Problem: among 8 films with (010) faces that contain phosphorus, find one with a surface energy within 0.02 J/m² of 0.74 J/m². Method: PET-OMAD-S+D3(BJ), in UPET 0.3.1, calculating one candidate after another. From earlier calculations we already know the mean nearest-neighbour distance of every candidate. These values are collected in the following table.

| candidate | crystal structure | film | mean nearest-neighbour distance (Å) |
|---|---|---|---|
| Al3SbAsP(010) | Cm | 6.1 Å | 2.41 |
| In3SbAsP(010) | Imm2 | 8.9 Å | 2.60 |
| Al3In2As4P(010) | Imm2 | 4.1 Å | 2.42 |
| Al2InP3(010) | Imm2 | 5.9 Å | 2.36 |
| Al4SbAsP2(010) | Cm | 4.1 Å | 2.36 |
| GaIn2AsP2(010) | Imm2 | 8.2 Å | 2.46 |
| Ga2In3AsP4(010) | Imm2 | 8.1 Å | 2.43 |
| Al5InP6(010) | Cm | 11.7 Å | 2.35 |

For films with (010) faces that contain phosphorus, earlier results suggest that the surface energy tends to be lower when the mean nearest-neighbour distance is larger. We let this guide the search.

Our first choice is Al2InP3(010), which gives 1.30 J/m². Too high. We therefore choose In3SbAsP(010), whose mean nearest-neighbour distance is larger (2.60 Å), and find 0.74 J/m². This is the crystal we were looking for, so the search ends after two runs.